Here is our question. At which strain along [11-20] under uniaxial stress does the volume per atom of CaMg2Sb2 (P-3m1) reach 28.738 Å³, within 0.010 Å³? We answer it with PBE calculations in VASP. Only the following settings can be chosen for a run: -1, -0.5, 0, +0.5 and +1 %.

At 0 %, the first calculation yields 28.875 Å³. The current value is too high. Here the physics helps, since stretching a crystal usually gives it more volume. The next setting is therefore -0.5 %. It gives 28.805 Å³.

A straight line through the two latest points crosses the target at roughly -0.98 %. So we go to -1 %, the nearest setting. This gives 28.736 Å³. This result is within the tolerance. No more runs are needed.